## Setting the elastic constant C12 of TaB2 (P6/mmm) by pressure

At what pressure does the elastic constant C12 of TaB2 (P6/mmm) reach 148.74 GPa, within 0.90 GPa? Calculations with PBEsol in VASP answer this. The choice of setting is limited to 0, 3, 6 and 9 GPa.

A first calculation at 0 GPa gives 142.85 GPa. The value from the first run is too low. That run used an extreme setting, so every remaining setting lies on one side. We try 6 GPa next and get 155.33 GPa.

A straight line through the last two runs reaches the target near 2.8 GPa. The nearest available setting is 3 GPa, which gives 149.09 GPa. This is within the tolerance. The search ends.

All runs described above appear below, in order.

```
pressure (GPa)  C12 (GPa)
0                  142.85
6                  155.33
3                  149.09
```